The aim is to find the biaxial strain in the (0001) plane at which the strain normal to the plane of Ba2BiSbO6 (R-3) reaches 1.02 %, within 0.10 %. This is determined by calculations with HSE06 in VASP 6.6.1. The setting can take only the values -1, -0.5, +0.5 and +1 %, and no others are available for calculation.

A first calculation at +0.5 % gives a value of -0.42 %. At this stage the result was too low. It is known that a crystal that is stretched in a plane usually gets thinner across it. Accordingly, the search moved to -0.5 %, where the calculated value was 0.45 %. A linear estimate from the last two runs places the target near -1.16 %. The closest available setting is -1 %, which gives 1.02 %. This result lies within the tolerance, and the search ended.

The runs described above are listed in the following table in the order in which they were carried out.

\begin{tabular}{lr}
\hline
strain (\%) & normal strain (\%) \\
\hline
0.5 & -0.42 \\
-0.5 & 0.45 \\
-1 & 1.02 \\
\hline
\end{tabular}